A crystal with a density of 5.846 g/cm³, within 0.100 g/cm³, is sought among 13 crystals that contain selenium. One candidate at a time is calculated with PBE in VASP 6.6.1.

The mean atomic mass is available for all candidates and appears in the following table.

```
candidate                   mean atomic mass (u)
Zn4TeSe2S (Ama2)                            72.4
ZnCd3TeSe2S (Pm)                            90.0
LaGaSe3 (cubic perovskite)                  89.1
Ga2Tl2Te3Se (Fmm2)                         126.2
Cd3Hg2Te4Se (I-4m2)                        132.8
CsRbLu2Se4 (C2/m)                          110.5
Cd2HgSeS2 (P3m1)                            94.8
NiSe (NiAs type)                            68.8
Cu2SeS3 (Pm)                                50.4
Al6Se7 (P2_1/m)                             55.0
Ni2SeS (P-6m2)                              57.1
Mg2Zn2Te3Se (Pmm2)                          80.1
Mg3ZnSe2S2 (I4/mmm)                         45.0
```

For crystals that contain selenium, earlier results link the mean atomic mass to the density. Those with a higher mean atomic mass mostly have a higher density. The search makes use of this trend. Candidate 1 is Cd3Hg2Te4Se. Its density is 6.271 g/cm³. The value lies above the target. The next choice is Ga2Tl2Te3Se, with a lower mean atomic mass of 126.2 u. It gives 6.695 g/cm³. The rule of thumb fails for Ga2Tl2Te3Se, whose result moved away from the target. The mean atomic mass does not account for everything. Since the value is too high, Cd2HgSeS2 is taken next for its lower mean atomic mass of 94.8 u. The result is 5.694 g/cm³. Since the value is too low, CsRbLu2Se4 is taken next for its higher mean atomic mass of 110.5 u. The result is 5.935 g/cm³. The search ends with CsRbLu2Se4, whose value of 5.935 g/cm³ meets the target. This required four runs.